The aim is to find, among 10 crystals that contain niobium, a crystal with a formation energy of −2.703 eV/atom within 0.080 eV/atom. Candidates are calculated one after another with PBE in Quantum ESPRESSO 7.5.

The candidates and their known values of the mean atomic mass are given below.

```
candidate,structure,mean atomic mass (u)
NbPdSi,Pnma,75.80
Nb2O5,Pmmn,37.97
NaLiNbO2,P3m1,30.97
Zr2NbCN2,I4mm,52.56
Ta2NbCN2,P-6m2,82.47
Zr2Hf2NbN5,I4/mmm,70.24
ZrHfNbCN2,P4/mmm,67.11
NbGaPb2O6,P4/mmm,67.30
Sc2TaNbO8,C2,40.98
NbAlCoNi,P4mm,59.38
```

Earlier results indicate that, for crystals that contain niobium, the formation energy is mostly higher where the mean atomic mass is higher. The choice of candidates follows this pattern.

The first candidate is NbPdSi, and its formation energy comes out as −0.688 eV/atom.

The result lies above the target. The next candidate therefore has a lower mean atomic mass: Nb2O5, at 37.97 u, which gives −2.673 eV/atom.

This crystal meets the target within the tolerance, which ends the search after two runs.